It is to be found which of 9 crystals that contain cadmium reaches an effective hole mass of 0.292 mₑ to within 0.050 mₑ. For this, PBEsol calculations in GPAW are run on one candidate at a time.

Earlier calculations provide the band gap of every candidate, as shown below.

```
candidate	band gap (eV)
MgTiCdSnO6 (R3)	2.6
ZnCd6Te6S (Cm)	0.6
MgZn3CdO5 (Cm)	0.7
CdP2 (Pna2_1)	1.3
MgCd4HgSe6 (Cm)	0.5
Cd6SeS5 (P31m)	1.0
CdF2 (rutile)	2.7
CdSnTeS (P3m1)	0.4
Mg2Cd2Te2SeS (Pmm2)	1.1
```

The selection is guided by a trend seen in earlier results for crystals that contain cadmium: where the band gap is larger, the effective hole mass is mostly larger as well.

1. A first calculation was made for CdP2, giving 0.537 mₑ.
2. The last result lies above the target, which points to a crystal with a smaller band gap. Cd6SeS5, at 1.0 eV, produces 0.286 mₑ.

The target of 0.292 mₑ is met by this crystal, so the search is ended here.